### Selecting from crystals of space group P3m1 by elastic constant C44

SevenNet-0+D3(BJ) calculations in SevenNet 0.13.0, one candidate at a time, are used to find which of 10 crystals of space group P3m1 has an elastic constant C44 of 76 GPa to within 3 GPa. Earlier calculations give the mean nearest-neighbour distance of each candidate:

| candidate | mean nearest-neighbour distance (Å) |
|---|---|
| Sn3Se5S | 2.706 |
| Ga7InS8 | 2.366 |
| Ga8Se7S | 2.447 |
| Ga2In2TeSe3 | 2.601 |
| YScGaN3 | 2.244 |
| YScInN3 | 2.306 |
| Mg4TeSe3 | 2.589 |
| Ga4TeSe3 | 2.478 |
| YScAlN3 | 2.210 |
| Al4Se3S | 2.410 |

For crystals of space group P3m1, earlier results link mean nearest-neighbour distance and elastic constant C44: where the mean nearest-neighbour distance is larger, the elastic constant C44 is mostly lower. This sets the order of the search.

First candidate: Ga2In2TeSe3, elastic constant C44 6 GPa. To bring the value up, YScInN3 is chosen for its smaller mean nearest-neighbour distance (2.306 Å). Result: 76 GPa. This crystal matches the target within the tolerance, which ends the search after two runs.